Search among crystals that contain oxygen for a target band gap

To find which of 11 crystals that contain oxygen has a band gap of 6.62 eV within 0.10 eV, I calculated the candidates one by one with DD-RSH-CAM in VASP 6.6.1. Prior to these calculations, the crystal structures were relaxed with PBEsol. The mean atomic mass of each candidate is already known and is listed in the following table.

```
candidate     structure  mean atomic mass (u)
MgZnAl2Ga2O8       Imm2                    29
SrZrO3              R3c                    45
Li8GeSnO8          Amm2                    21
Li4GeO4            Cmcm                    18
ZnAlGaO4           Imma                    32
SrHfO3             R-3c                    63
Li3Al2GaO6         C2/m                    20
Li3AlGa2O6         C2/m                    24
MgHfAl2O6            R3                    35
Ca3ZrTi2O9        P-3m1                    30
Ba2ScBiO6           R-3                    62
```

Earlier results for crystals that contain oxygen show that those with a higher mean atomic mass mostly have a smaller band gap. I used this to guide the choice of the next candidate.

Starting with Li8GeSnO8, I obtain 7.08 eV.

Since the result exceeds the target, the next candidate has a higher mean atomic mass. I took Li3AlGa2O6 (24 u) and obtained 8.15 eV.

Contrary to expectation, Li3AlGa2O6 ends up further from the target, a reminder that the mean atomic mass is not all that counts. I continued from this point. To bring the result down, I turned to SrZrO3, which has a higher mean atomic mass of 45 u. Its result is 6.71 eV.

The search therefore ends here, with this crystal as the one sought.